The aim is to determine the strain along [100] under uniaxial stress at which the mean nearest-neighbour distance of Si2GeC (Cm) reaches 2.081 Å to within 0.001 Å. The question is addressed through calculations with PBE in the unnamed plane-wave code. Runs were possible at 0, +1, +2 and +3 % only, and the discussion below is confined to these settings.

At +3 %, the initial calculation yields a value of 2.085 Å. At +2 %, the calculation gives 2.081 Å. This setting was selected because the preceding value was too high and because stretching a crystal usually moves its atoms apart. This is sufficiently close to the target value of 2.081 Å, and the search ends here.